### Screening crystals that contain magnesium by minimum optical phonon frequency

Question: which of 8 crystals that contain magnesium has a minimum optical phonon frequency of 26 cm⁻¹, within 2 cm⁻¹? We calculate the minimum optical phonon frequency with SevenNet-l3i5 in SevenNet 0.13.0, one candidate at a time. From earlier calculations, the bulk modulus of each candidate is already known:

```
candidate,structure,bulk modulus (GPa)
Mg6TeS5,P3m1,50.6
Mg3CdCu2Te6,Pm,31.4
MgGaN,P4/nmm,72.2
Mg3Cd2Te3Se2,Cm,35.2
MgZnPd,Imma,103.1
SrMg2N2,P4mm,68.3
MgZrZnRu,F-43m,104.9
MgGa3InCdO8,R3m,149.8
```

Earlier results for crystals that contain magnesium show that those with a higher bulk modulus mostly have a higher minimum optical phonon frequency. That guides the choice here.

The first run, for MgZnPd, gives 43 cm⁻¹.

Above target. Next is MgGaN, with a lower bulk modulus of 72.2 GPa. Result: 78 cm⁻¹.

That is further off, although the bulk modulus of MgGaN pointed the other way. So the bulk modulus is only a guide. The search continues. Since that is too high, we pick a crystal with a lower bulk modulus, namely Mg3CdCu2Te6 at 31.4 GPa. It gives 25 cm⁻¹.

That matches the target of 26 cm⁻¹, so this crystal is the one, found after three runs.